## ZrO2 (P4_2/nmc): setting the electron affinity through the choice of thickness of a film with (101) faces

The aim was an electron affinity of 2.380 eV for ZrO2 (P4_2/nmc), to within 0.005 eV, by adjusting the thickness of a film with (101) faces. The calculations used HSE06 in the unnamed plane-wave code. The crystal structures had been relaxed with r2SCAN before these calculations. The available settings are limited to 5.9, 8.8, 11.8 and 14.7 Å, so the answer has to be taken from among these.

At 14.7 Å, the calculation gives 2.479 eV. An extreme setting was used first, and the value it produced is too high. The remaining options are all on one side, so the next run is at 11.8 Å, with the result 2.474 eV. The direction was correct but the step too short, so I went on to 5.9 Å, which gave 2.377 eV. The search ends here, with 2.377 eV at 5.9 Å, after three runs.